## CsF (rock salt): finding the share of Cs replaced by Na that gives the wanted bulk modulus

We look for the share of Cs replaced by Na at which the bulk modulus of CsF (rock salt) reaches 29.5 GPa, within 1.0 GPa, and answer this with PBEsol calculations in VASP. At present the workflow accepts just the settings 0, 25, 50, 75 and 100 %.

The first run, at 0 %, gives 26.0 GPa. At the outermost setting the first run gives a value that is too low. The remaining candidates all lie on one side, and the next run, with 50 %, gives 30.2 GPa. This lies within the tolerance, and the search closes after two runs.